### Finding the share of Li replaced by Mg that gives LiAlO2 (P4_12_12) a target lattice parameter a

Here we search for the share of Li replaced by Mg that brings the lattice parameter a of LiAlO2 (P4_12_12) to 5.169 Å within 0.005 Å, using PBEsol in the unnamed plane-wave code. The available settings are 0, 6.25, 12.5 and 25 %, and no others can be used for a run.

Our first calculation is at 25 %. It gives 5.278 Å.

With the first run at one end of the range giving too high a value, the search can only continue toward the other end. The next step is 12.5 %, which yields 5.226 Å.

We keep going the same way, to 6.25 %, and obtain 5.199 Å.

That step helped but did not reach the target, so we continue to 0 % and get 5.171 Å.

This is close enough to 5.169 Å, so the search is complete after four runs.